# Selecting from films with (001) faces by electron affinity

Of 11 films with (001) faces, which reaches an electron affinity of 1.91 eV (tolerance 0.10 eV)? Each candidate is calculated in turn with r2SCAN in GPAW 26.7.0. Candidates and their band gap from prior calculations:

```
candidate,crystal structure,film,band gap (eV)
Y2HfO5(001),Cmcm,10.8 Å,3.66
YVO4(001),I4_1/a,8.3 Å,3.09
MgO(001),rock salt,4.2 Å,3.99
SnS2(001),Fd-3m,5.2 Å,1.60
BaO2(001),I4/mmm,13.7 Å,2.72
ZrO2(001),P2_1/c,10.3 Å,3.99
SrWO4(001),I4_1/a,8.9 Å,4.82
NaCl(001),rock salt,14.0 Å,5.92
BiS2(001),C2/m,4.4 Å,1.81
Ge(001),diamond,"7.1 Å, H-capped",1.89
AgBr(001),rock salt,14.2 Å,1.34
```

The choice of candidate relies on earlier results for films with (001) faces, in which a larger band gap mostly came with a smaller electron affinity.

First candidate: AgBr(001), with an electron affinity of 4.24 eV. Since the value is above the target, MgO(001) follows, with its larger band gap of 3.99 eV. It gives 1.48 eV. A straight line through the last two results puts the target at a band gap of about 3.58 eV. Nearest among those left: Y2HfO5(001) (3.66 eV), giving 1.05 eV. Against the rule of thumb, Y2HfO5(001) lands further from the target. The band gap alone does not decide the result. Since the value is below the target, BaO2(001) follows, with its smaller band gap of 2.72 eV. It gives 1.87 eV. That matches the target within tolerance. The search ends with this crystal.